Of 10 crystals of three elements, one with an effective hole mass of 1.48 mₑ, within 0.06 mₑ, is sought. Each candidate is calculated in turn with SCAN in VASP 6.6.1. Structures: relaxed with PBE before these calculations. Minimum direct gap of the candidates, from earlier calculations:

| candidate | structure | minimum direct gap (eV) |
|---|---|---|
| Mg4TeSe3 | P-43m | 2.623 |
| SnC2O6 | C222 | 2.621 |
| Zn3CdO4 | P3m1 | 0.480 |
| ZrHfS4 | Pc | 1.343 |
| Ca2Bi2O5 | P2_1/c | 2.222 |
| Al3Ga4As7 | R3m | 0.834 |
| HfSiO4 | I4_1md | 3.735 |
| Ca3Zr2O7 | I4/mmm | 3.950 |
| HfPb4O6 | R-3c | 1.910 |
| YSc2N3 | Immm | 0.973 |

Earlier results for crystals of three elements show that those with a larger minimum direct gap mostly have a larger effective hole mass. This guides the choice among the candidates. Run 1, SnC2O6: 2.46 mₑ. Too high. Next candidate, smaller in minimum direct gap: YSc2N3 (0.973 eV), with 0.37 mₑ. Estimate (straight line, last two results): minimum direct gap of 1.848 eV. Remaining candidate closest to it: HfPb4O6, 1.910 eV. Result: 0.82 mₑ. The result falls short of the target. Next: Ca2Bi2O5, whose minimum direct gap is larger (2.222 eV). Result: 0.92 mₑ. After four runs, the search ends without a match. The results and the search rule place the required minimum direct gap between 2.222 eV and 2.621 eV, and none of the untried candidates falls in that range. The nearest value obtained is Ca2Bi2O5's, 0.92 mₑ.